### Matching a target formation energy among crystals of space group P-43m

To find which of 14 crystals of space group P-43m came to a formation energy of −0.9426 eV/atom, within 0.0700 eV/atom, candidates were calculated singly in SIESTA with PBE+D3(BJ).

The volume per atom of each candidate, known from earlier calculations, was as follows.

```
candidate  volume per atom (Å³)
AlGa3P4                  20.515
CaZn3O4                  13.205
Cd4SO3                   18.557
Cd4S3O                   22.819
Hg4TeSe3                 30.962
Al4Sb3As                 27.793
Mg3Ag2S4                 22.342
Zn3CdO4                  12.936
MgZn3O4                  12.047
Al3GaP4                  20.476
Hg4Te3Se                 33.674
Na2Cd3Te4                33.035
Mg3Ag2Te4                30.854
Mg3Ag2Se4                25.594
```

Earlier results for crystals of space group P-43m showed that those with a larger volume per atom mostly had a higher formation energy, and this guided the choice of candidates. For the first candidate, MgZn3O4, the result was −1.8899 eV/atom. A candidate with a larger volume per atom was needed because the result was too low. Cd4S3O, with 22.819 Å³, gave −0.7643 eV/atom. From the last two results, a straight line gave a volume per atom of about 21.113 Å³ for the target. AlGa3P4, at 20.515 Å³, was the nearest remaining crystal and gave −0.4457 eV/atom. For AlGa3P4, the result departed from the target in spite of its volume per atom, so the rule of thumb did not fully hold. To bring the value down, CaZn3O4 was calculated next, its volume per atom being 13.205 Å³ and thus smaller. The result was −1.9346 eV/atom. Drawing a straight line through the previous two results pointed to a volume per atom of about 18.075 Å³. Among those left, Cd4SO3 (18.557 Å³) was closest. Its result was −0.9322 eV/atom. With this result the crystal sought was found, and no further candidates were calculated.